## Target transverse speed of sound among crystals of space group I4/mmm

This section searches 14 crystals of space group I4/mmm for a transverse speed of sound of 11.172 km/s ± 0.100 km/s. Calculations use PET-OMAD-S in UPET 0.3.1, one candidate at a time. Known values of mean atomic mass for all candidates:

```
candidate	mean atomic mass (u)
LaRu2Si2	79.44
W2Mo	154.54
Zr2HfN3	67.16
Sn4PbS5	84.23
Rb2HgO2	80.70
YRu2Si2	69.44
CaFe2As2	60.32
La3Te2S	117.33
Te5Se3	109.36
ScCu2Si2	45.64
C	12.01
Au3Pt5	195.79
W3Si4	94.84
Si	28.09
```

Trend used for selection, valid for crystals of space group I4/mmm: a higher mean atomic mass usually goes with a lower transverse speed of sound, according to earlier results.

1. Candidate 1: Zr2HfN3, result 3.877 km/s.
2. Since the value is below the target, C is chosen for its lower mean atomic mass (12.01 u). Result: 11.141 km/s.

The result matches 11.172 km/s, so this crystal is the one sought. The search ends after two runs.